# A search of crystals that contain gallium for a prescribed band gap

The aim is to identify, among 8 crystals that contain gallium, a crystal with a band gap within 0.050 eV of 0.776 eV. The band gap is obtained with RPBE in SIESTA 5.4.2 for a single candidate at a time. Earlier calculations provide the mean nearest-neighbour distance for every candidate. These values are given in the following table.

```
candidate   structure  mean nearest-neighbour distance (Å)
GaIn2Sb3         P3m1                                2.827
GaP          wurtzite                                2.416
AlGaInN3         Imm2                                2.107
Zn4GaHgOs2       R-3m                                2.671
AlGa6InP8          Pm                                2.421
Ga3InP4           R3m                                2.437
MgZn4GaOs2       R-3m                                2.674
BaGa4Au3       P4/mmm                                2.845
```

Earlier results for crystals that contain gallium show that those with a larger mean nearest-neighbour distance mostly have a smaller band gap. This guides the choice of candidates.

Starting with BaGa4Au3, one obtains a band gap of 0.000 eV.

Being too low, this result points to a crystal with a smaller mean nearest-neighbour distance. The choice falls on Ga3InP4 (2.437 Å), which yields 0.853 eV.

Since the value is too high, Zn4GaHgOs2 is calculated next, its mean nearest-neighbour distance (2.671 Å) being larger. The result is 0.000 eV.

The search is concluded with a negative result. According to the results so far and the rule applied, the mean nearest-neighbour distance of the sought crystal ought to lie in the interval from 2.437 Å to 2.671 Å. Every untried candidate lies outside it. The closest value recorded is 0.853 eV, for Ga3InP4.